Finding a crystal with a target elastic constant C44 among crystals that contain hafnium

In this example we have 13 crystals that contain hafnium and want to find one whose elastic constant C44 is 18.9 GPa, within 3.0 GPa. The elastic constant C44 is calculated for one candidate at a time, using SevenNet-l3i5+D3(BJ) in SevenNet 0.13.0. Before we start, it helps to look at what earlier calculations tell us. The following table gives the mean nearest-neighbour distance for each candidate.

```
candidate   structure  mean nearest-neighbour distance (Å)
HfTiS4          P-3m1                                 2.48
HfO2         P4_2/nmc                                 2.06
HfSiC2           P3m1                                 1.95
BaCaHf2O6      P4/mmm                                 2.22
Ba2HfTiSe6      Fm-3m                                 2.74
HfZn2SnO6          R3                                 2.01
HfSnSe3S         P3m1                                 2.65
HfGe5N8           I-4                                 1.86
Zr3Hf2O10        R-3m                                 2.19
Cs2HfI3Cl3        R3m                                 2.91
HfTiPb2O6        P4mm                                 2.06
Ba2Hf7Se16        R-3                                 2.71
BaNaHfNbO6      F-43m                                 2.20
```

For crystals that contain hafnium, earlier results suggest that a larger mean nearest-neighbour distance usually goes together with a lower elastic constant C44. This gives us a useful hint about which candidate to try next.

The first candidate is HfTiPb2O6, and the calculation gives an elastic constant C44 of 38.6 GPa. Since the result is too high, the next candidate should have a larger mean nearest-neighbour distance. BaCaHf2O6, at 2.22 Å, gives 65.0 GPa. With BaCaHf2O6, the value went the wrong way, so the mean nearest-neighbour distance cannot be the only thing that counts. The search goes on. Since the result is too high, the next candidate should have a larger mean nearest-neighbour distance. HfSnSe3S, at 2.65 Å, gives 10.2 GPa. A linear estimate from the last two results gives a mean nearest-neighbour distance of about 2.58 Å. The closest remaining candidate is HfTiS4, at 2.48 Å. The result is 19.4 GPa. That is close enough to 18.9 GPa, which makes this crystal the one we wanted. We needed four runs to find it.